We wanted to find the pressure at which the volume per atom of Sn2TeSe2S (P3m1) came to 22.926 Å³, within 0.100 Å³, and answered this with PBE+D3(BJ) calculations in VASP. Only 0, 2, 4 and 6 GPa were open to calculation, so the answer had to be chosen from among these values.

At 0 GPa, the first calculation gave 25.852 Å³. The result so far was too high. Since pressure lowers the volume per atom, the next run used 2 GPa, which gave 24.593 Å³.

According to a straight line through the two latest points, the target lay near 4.6 GPa. A run at 4 GPa, as close to this as possible, gave 23.672 Å³. A straight line through the last two runs reached the target at about 5.6 GPa. The nearest available setting was 6 GPa, which gave 22.920 Å³. This was within the tolerance of the target, and the search ended after four runs.